For InCuO2 (R-3m), I look for the share of In replaced by Sc that brings the lattice parameter c to 17.3089 Å, with a tolerance of 0.0300 Å. Each run is a MACE-MPA-0 calculation in MACE 0.3.16. The settings at which I am able to carry out runs are 0, 33.3, 66.7 and 100 %.

My first run is at 100 %. The result is 17.1070 Å. At the extreme setting I started from, the result was too low. With just one direction left open, 33.3 % is next, and it gives 17.4786 Å.

From the last two runs, a straight line suggests about 64 %. I take 66.7 %, the nearest available setting, which gives 17.2924 Å. That meets the tolerance, and the search is complete.

I collect every run described above in the following table, in the order in which they were made.

| share replaced (%) | c (Å) |
|---|---|
| 100 | 17.1070 |
| 33.3 | 17.4786 |
| 66.7 | 17.2924 |